## A crystal with the wanted surface energy among films with (100) faces that contain platinum

Using SevenNet-0 in SevenNet, we calculate the surface energy of 14 films with (100) faces that contain platinum one by one until one reaches 1.503 J/m² within 0.030 J/m². The mean nearest-neighbour distance of each candidate is known from earlier calculations:

| candidate | crystal structure | film | mean nearest-neighbour distance (Å) |
|---|---|---|---|
| Pt2SiGe(100) | Pmn2_1 | 5.4 Å | 2.3928 |
| K3PtO2(100) | P4_2/mnm | 6.3 Å | 2.2690 |
| MgPd2Pt5(100) | I4/mmm | 5.8 Å | 2.7313 |
| Ni3Pt(100) | C2/m | 12.7 Å | 2.4956 |
| NiPtSi(100) | I-4m2 | 3.9 Å | 2.3225 |
| Al4CuPt(100) | I422 | 12.3 Å | 2.5400 |
| Co2NiPt3(100) | C2/m | 19.6 Å | 2.5918 |
| PtIrGe2(100) | Pmn2_1 | 7.4 Å | 2.4270 |
| CoNi2PtSi4(100) | P2_1/m | 7.7 Å | 2.3071 |
| Al3Ni2Pt(100) | Cmmm | 8.3 Å | 2.4876 |
| NiPtSi2(100) | Pmn2_1 | 5.2 Å | 2.3179 |
| Al6CuPt2(100) | I4/mmm | 6.2 Å | 2.4955 |
| PdPtSi2(100) | Pmn2_1 | 7.1 Å | 2.3912 |
| PtIrO4(100) | P-42_1m | 4.6 Å | 1.9358 |

Among films with (100) faces that contain platinum, a larger mean nearest-neighbour distance has mostly gone with a higher surface energy in earlier results, and the choice follows this. The first candidate is Al6CuPt2(100), with a surface energy of 1.101 J/m². The value falls short, so we choose a larger mean nearest-neighbour distance. MgPd2Pt5(100), with 2.7313 Å, gives 1.730 J/m². A straight line through the last two results meets the target at a mean nearest-neighbour distance of about 2.6462 Å, so we calculate Co2NiPt3(100), the nearest remaining at 2.5918 Å, and get 1.504 J/m². The target of 1.503 J/m² is met, and the search ends with this crystal.